### A target density sought within crystals of two elements

Which of 8 crystals of two elements has a density of 8.336 g/cm³, to within 0.200 g/cm³? Candidates are calculated one after another with MACE-MPA-0 in MACE 0.3.16. The values of the mean atomic mass, known beforehand for all candidates, are given in the table below.

```
candidate,structure,mean atomic mass (u)
CoTe,NiAs type,93.27
Ta6C5,C2/m,104.16
SiGe,Pnma,50.36
LiPb,Fd-3m,107.07
Mg3P2,Ia-3,26.97
TiPd5,F-43m,96.66
Al5Mo3,P4/mmm,52.84
AlGa,R-3m,48.35
```

In earlier results for crystals of two elements, those with a higher mean atomic mass have, for the most part, a higher density. The selection of candidates takes this into account. For the first candidate, SiGe, the calculation yields 3.825 g/cm³. Too low. The search turns to CoTe, whose mean atomic mass of 93.27 u is higher, and finds 8.758 g/cm³. With the value too high, Al5Mo3 is chosen next for its lower mean atomic mass of 52.84 u. The calculation returns 5.812 g/cm³. After three runs, the search is closed without a result. The rule used to select candidates, taken together with the values already computed, places the required mean atomic mass between 52.84 u and 93.27 u. No untried candidate lies in this range. Of the crystals examined, CoTe came nearest, with 8.758 g/cm³.